We look for a crystal with a density of 15.66 g/cm³, allowing 0.50 g/cm³. There are 12 candidates, all crystals that contain rhenium. The calculations use r2SCAN in the unnamed code, one candidate at a time.

Known values of the mean atomic mass for all candidates:

| candidate | structure | mean atomic mass (u) |
|---|---|---|
| ReO3 | ReO3 type | 59 |
| RePbF6 | R-3m | 63 |
| ReW3O12 | Pmm2 | 58 |
| CdRe3Ge2 | P6/mmm | 136 |
| AgRe | CsCl type | 147 |
| Re3Si | Pm-3n | 147 |
| TaRe | Cmmm | 184 |
| TaRe3Te4S4 | R3m | 115 |
| ReB2 | R-3m | 69 |
| Re2W3 | R-3m | 185 |
| BaReF6 | R-3m | 55 |
| ReW3 | P4_2/mmc | 184 |

For crystals that contain rhenium, those with a higher mean atomic mass mostly have a higher density. This guides the choice.

The calculation for CdRe3Ge2 comes first. It gives a density of 12.64 g/cm³. The result is below the target. We pick a crystal with a higher mean atomic mass. This is TaRe, at 184 u. It gives 18.89 g/cm³. That is too high. So a crystal with a lower mean atomic mass is next: AgRe, with 147 u. It gives 15.75 g/cm³. This crystal matches the target. The search ends.